The transverse speed of sound is to be calculated, candidate by candidate, for 13 crystals that contain tellurium until one matches 2.083 km/s within 0.030 km/s. All runs use LDA in CP2K 2026.2. Below, each candidate is given with its volume per atom from prior calculations.

```
candidate,structure,volume per atom (Å³)
Cd2Sn2TeSe3,P4/mmm,24.87
GaTe,rock salt,24.12
AlGaCuAgTe4,I-4,27.91
MnTe,NiAs type,21.52
AlGaCdTe4,I-4,30.91
Zn2TeSe,I-42d,24.45
Hg4TeSe3,Pmm2,29.51
ZnSnTeSe,Pm,27.29
Ga4TeSeS2,Pm,24.58
Rb2Te,antifluorite,47.82
ZnHgTeSe,Pmm2,27.57
GeAs2Te3S,R3m,24.49
Cd2HgTe2S,Imm2,30.38
```

Prior data on crystals that contain tellurium link a larger volume per atom with a lower transverse speed of sound in most cases. This relation directs the search.

Starting with Cd2HgTe2S, we obtain a transverse speed of sound of 1.512 km/s.

Since the value lies below the target, we choose MnTe, a crystal with a smaller volume per atom (21.52 Å³). It returns 2.076 km/s.

After two runs, this crystal is identified as the one sought.